Selecting from single layers that contain selenium by target electron affinity

One candidate at a time, the electron affinity of 10 single layers that contain selenium is calculated with LDA in Quantum ESPRESSO until one comes to 3.711 eV within 0.060 eV. Each structure had first been relaxed with PBE+D3(BJ). Earlier calculations give the following band gap for each candidate.

```
candidate,band gap (eV)
In4Te2SeS,1.297
GaSe,1.855
Bi2Se2S,0.866
MoSe2,1.562
ZrSe2,0.312
Al2SeS,1.992
Zr3HfSe8,0.317
WSe2,1.618
Hf3TeSe5,0.274
WMoSe4,1.507
```

For single layers that contain selenium, earlier data link a larger band gap to a smaller electron affinity in most cases, and this steers the selection. Starting with Hf3TeSe5, the calculated electron affinity is 5.153 eV. As the value is above the target, WSe2 is chosen next for its larger band gap of 1.618 eV. It yields 3.724 eV. Close enough to 3.711 eV, so this crystal is the one looked for.